Goal: pick, from 14 crystals of two elements, a crystal with a minimum direct gap of 9.347 eV within 0.200 eV. The minimum direct gap comes from G0W0@PBEsol runs in VASP 6.6.1, one candidate at a time. We relax all structures with LDA before these calculations. Below, the table shows the mean atomic mass already available for all candidates.

<table>
<tr><th>candidate</th><th>structure</th><th>mean atomic mass (u)</th></tr>
<tr><td>AlAs</td><td>wurtzite</td><td>51</td></tr>
<tr><td>SiGe</td><td>R-3m</td><td>50</td></tr>
<tr><td>SiO2</td><td>P3_121</td><td>20</td></tr>
<tr><td>SiC</td><td>P6_3mc</td><td>20</td></tr>
<tr><td>GeO2</td><td>P3_221</td><td>35</td></tr>
<tr><td>GeO2</td><td>Fd-3m</td><td>35</td></tr>
<tr><td>CdSe</td><td>zinc blende</td><td>96</td></tr>
<tr><td>Cu2O</td><td>Pn-3m</td><td>48</td></tr>
<tr><td>GaP</td><td>wurtzite</td><td>50</td></tr>
<tr><td>ZrO2</td><td>I4_1/amd</td><td>41</td></tr>
<tr><td>RuSi</td><td>zinc blende</td><td>65</td></tr>
<tr><td>NiAs2</td><td>C2/c</td><td>70</td></tr>
<tr><td>HfO2</td><td>I4_1/amd</td><td>70</td></tr>
<tr><td>GaP</td><td>zinc blende</td><td>50</td></tr>
</table>

Among crystals of two elements, those with a higher mean atomic mass mostly have a smaller minimum direct gap, according to earlier results. We use this to choose the next candidate.

Starting with ZrO2, we obtain 6.036 eV. Below target. Next comes SiO2, with a lower mean atomic mass (20 u), and the result is 9.336 eV. This crystal satisfies the target of 9.347 eV within the tolerance, and the search closes after two runs.